Identifying a crystal with a specified effective electron mass among crystals that contain cadmium

A search was undertaken among 9 crystals that contain cadmium for an effective electron mass of 0.068 mₑ, within 0.010 mₑ. Candidates are treated individually, with AM05 in SIESTA 5.4.2. Structural relaxation had been carried out in advance with r2SCAN, and the resulting geometries were used as given. The table below records the band gap of the candidates, taken from earlier calculations.

```
candidate       structure  band gap (eV)
Ba2CdGe2O7        P-42_1m           3.02
ZnCd5Se3S3           P3m1           0.84
Cd5SeS4                Cm           1.06
ZnAl3GaCdO8           R3m           2.95
Zn2Cd3Se2S3           R3m           0.89
ZnGaIn3CdO8           R3m           1.27
Sc3ZnGaCdO8           R3m           2.72
ZnCd5Te3Se3            Cm           0.47
Sr2Mg3CdBi2Sb2         Cm           0.61
```

Earlier results for crystals that contain cadmium show that those with a larger band gap mostly have a larger effective electron mass, and this guides the choice of candidates. The first candidate is ZnCd5Se3S3, whose effective electron mass comes out as 0.101 mₑ. Because the result is too high, a candidate with a smaller band gap followed, namely Sr2Mg3CdBi2Sb2 with 0.61 eV. The calculated value is 0.068 mₑ. This identifies the crystal sought, and no further candidates need to be examined.